Adjustment of thickness of a film with (10-11) faces to obtain a given electron affinity in CaMg2Sb2 (P-3m1)

At which thickness of a film with (10-11) faces does the electron affinity of CaMg2Sb2 (P-3m1) come to 4.11 eV, within a tolerance of 0.02 eV? This is established through calculations with PBEsol using the unnamed plane-wave code. Results can be obtained at 7.1, 10.6, 14.2 and 17.7 Å, and at no other settings.

A first calculation is carried out at 14.2 Å and returns 4.07 eV. As the value is too low and the direction of change is not yet known, a second run at 10.6 Å is performed, with a result of 3.99 eV.

The last step went in the wrong direction. The next run is therefore made at 17.7 Å, on the other side, and gives 4.12 eV. This agrees with the target within the tolerance, so no further calculation is required.